**MgAl2O4 (spinel): the biaxial strain in the (001) plane needed for a wanted volume per atom**

Question: what biaxial strain in the (001) plane gives MgAl2O4 (spinel) a volume per atom of 9.36 Å³, within 0.01 Å³? The runs below use rigid-ion Morse as implemented in LAMMPS. The settings I can compute are limited to -1.5, -1, -0.5 and 0 %.

The first run, at 0 %, gives 9.39 Å³. So far the result is too high. Because stretching a crystal usually gives it more volume, the next run used -0.5 %. It gives 9.36 Å³. This result lies within the tolerance of the target, and I stop after two runs.